Among 10 crystals of space group Immm that contain germanium, the one sought has a formation energy of -0.55 eV/atom, allowing 0.02 eV/atom. Its formation energy is obtained candidate by candidate with PBE in VASP 6.6.1. The mean atomic mass of each candidate is already known:

| candidate | mean atomic mass (u) |
|---|---|
| Ti9Co4NiGe8 | 59.4 |
| WSiGe2O8 | 40.4 |
| Ge2SnSe3 | 83.5 |
| Tm3Ni4Ge4 | 93.8 |
| Ge2SnTe3 | 107.8 |
| Nb3Fe3Si5Ge | 54.9 |
| Sc3Ni4Si2Ge2 | 51.9 |
| NdFeGeSn | 97.9 |
| ZrTaGe2 | 104.4 |
| Ge2SnS3 | 60.0 |

For crystals of space group Immm that contain germanium, earlier results show that the formation energy is mostly higher where the mean atomic mass is higher. This rule guides which candidate comes next. The search opens with Ge2SnS3, whose formation energy comes out as -0.26 eV/atom. Since the result exceeds the target, WSiGe2O8 follows, its mean atomic mass being lower at 40.4 u. The result is -1.82 eV/atom. Linear estimate: a mean atomic mass near 56.4 u. The closest remaining candidate is Nb3Fe3Si5Ge, at 54.9 u, with a result of -0.54 eV/atom. This is the crystal the search was looking for, found after three runs.